I look among 12 crystals that contain selenium for one with a band gap of 2.138 eV, to within 0.040 eV. Each candidate is calculated in turn with B3LYP in VASP 6.6.1. Structure relaxation was done earlier, with PBE+D3(BJ). The candidates with their known mean atomic mass:

```
candidate     structure  mean atomic mass (u)
Ge2SeS3              Cm                    53
ScSbTeSe2           R3m                    90
HfSeS             P-3m1                    97
Mo2Se3S            P3m1                    77
Mo2Se3S           P-3m1                    77
Sn5Se7S3             Cm                    83
SeS                  P2                    56
AlGa2In9Se12       P31m                    89
Ga3InTeSe3         P3m1                    86
Ge2Se3S              Cm                    69
ScInTeSe2           R3m                    89
Zr2SeS3            P3m1                    60
```

I go by a trend from earlier results for crystals that contain selenium: the ones with a higher mean atomic mass mostly have a smaller band gap. I begin with Mo2Se3S (P-3m1) and get 1.410 eV. Since the value is too low, I pick SeS, whose mean atomic mass is lower at 56 u. Result: 2.131 eV. This crystal meets the target of 2.138 eV, and the search is over.